We look for a crystal with a minimum direct gap of 0.44 eV, within 0.04 eV, among 8 crystals that contain antimony. Candidates are calculated one at a time with PBE, using ABINIT 10.8.3. The structures used here come from an earlier relaxation with LDA. The following table gives the mean atomic mass of every candidate. These values are known beforehand.

| candidate | structure | mean atomic mass (u) |
|---|---|---|
| TaSbO5 | Pm | 54.7 |
| Al3SbAsP | Imm2 | 51.4 |
| AlGa2InSb4 | Cm | 96.0 |
| GaAlSb2 | P3m1 | 85.1 |
| Al2InSb2As | I-4m2 | 81.2 |
| Ga3SbAsP | Imm2 | 72.8 |
| AlSb | wurtzite | 74.4 |
| B3SbAsP | Imm2 | 43.3 |

In earlier results for crystals that contain antimony, the mean atomic mass and the minimum direct gap mostly move in opposite directions, so that a higher mean atomic mass tends to mean a smaller minimum direct gap. The candidates are picked with this in mind.

The first candidate is GaAlSb2, and its minimum direct gap comes out at 0.28 eV. Since the value is too low, the next choice is Al2InSb2As, with a lower mean atomic mass of 81.2 u. The result is 0.48 eV. This crystal meets the requirement, and the search ends here.